### In-plane stress of Fe3Ni2Pd (C2/m) versus biaxial strain in the (001) plane: search for a target value

For Fe3Ni2Pd (C2/m), the biaxial strain in the (001) plane giving an in-plane stress of −3.86 GPa (within 0.60 GPa) is determined by PET-OMat-S calculations in UPET 0.3.1. The available settings are limited to -2, -1, +1 and +2 %.

A first run at −2 % gives −5.74 GPa.

Because more stretching needs more tensile stress, a value that is too low points to the next setting, −1 %. It gives −2.83 GPa. None of the available settings meets the target. The results for −2 % and −1 %, which are neighbours, enclose −3.86 GPa but both lie outside the tolerance. Of the two, −1 % is closer, with −2.83 GPa. Linear interpolation gives an estimate of about −1.4 %.